Finding the pressure at which TiO2 (anatase) attains a target shortest interatomic distance

This section determines the pressure at which TiO2 (anatase) has a shortest interatomic distance of 1.869 Å, to within 0.003 Å, using PBEsol calculations in the unnamed code. I could run the calculations only at the following settings: 0, 9, 15 and 30 GPa.

My first calculation was made at 0 GPa and gave 1.928 Å. The last result was too high, and because pressure usually brings the atoms closer together, the following run used 15 GPa. It returned 1.894 Å. From a straight line through the previous two runs, I estimated about 26.0 GPa. The nearest setting available was 30 GPa, where the value came out as 1.871 Å. With this value inside the tolerance, I ended the search, having made three runs.

I list the runs here in the order in which they were performed.

| pressure (GPa) | shortest distance (Å) |
|---|---|
| 0 | 1.928 |
| 15 | 1.894 |
| 30 | 1.871 |